Calculations with PBE+D3(BJ) in GPAW serve to establish the shear strain between [110] and [001] at which CdHgS2 (P-4m2) attains a minimum direct gap of 0.279 eV, within 0.006 eV. The crystal structures had been relaxed beforehand with PBEsol. The available runs are restricted to the settings 0, +2.25, +4.5 and +6.75 %.

A first calculation at +2.25 % gives 0.320 eV.

The value is too high, but one run alone does not indicate the direction of change, so a second run follows at 0 %, giving 0.349 eV.

The last two results, joined by a straight line, reach the target at roughly +5.4 %. At +4.5 %, the nearest available setting, the result is 0.278 eV.

The value is within the tolerance of the target, so the search stops here, after three runs in total.